Using PBEsol in the unnamed code, we search for the share of Cd replaced by Mg that gives CdHgS2 (R3m) a lattice parameter a of 4.0943 Å, within 0.0020 Å. The choice is limited to 0, 33.3, 66.7 and 100 %, because runs were possible only at these settings.

Starting at 66.7 % gives a value of 4.1068 Å. The value is too high. Since a single run does not show the direction, a second run follows at 0 %, giving 4.1402 Å. From a straight line through the last two runs, the target should be reached near 92 %. The run at 100 %, the nearest available setting, gives 4.0936 Å. This is within the tolerance, so the search ended after three runs.